Finding which of the 10 crystals of four elements has an effective hole mass of 1.09 mₑ, within 0.06 mₑ, meant calculating the candidates one after the other, which I did with WC in SIESTA. Before these calculations, the structures were relaxed with r2SCAN. Each candidate's minimum direct gap was already available from earlier calculations, and the table below lists them.

| candidate | minimum direct gap (eV) |
|---|---|
| MgZn2CdS4 (Amm2) | 1.9 |
| Al4Cu4Se7S (Imm2) | 0.9 |
| LaLuY2O6 (Pm) | 3.9 |
| Ti2GaPt2Sb (I-42d) | 0.7 |
| BaSrHf2O6 (Fm-3m) | 3.5 |
| KScSiO4 (P6_3) | 4.5 |
| Lu4Cu4Se7S (Imm2) | 1.4 |
| Al2Ga3InP6 (Cm) | 1.3 |
| Cs2RbBiH6 (Fm-3m) | 2.0 |
| HfSiSn2O8 (Cmmm) | 2.0 |

Since earlier results for crystals of four elements show that a larger minimum direct gap mostly comes with a larger effective hole mass, I let this guide the choice.

The search began with BaSrHf2O6, at 1.19 mₑ.

To bring the value down, the next candidate needed a smaller minimum direct gap, so I took Cs2RbBiH6 (2.0 eV), which gave 1.13 mₑ.

This is therefore the crystal the search was meant to find, reached after two runs.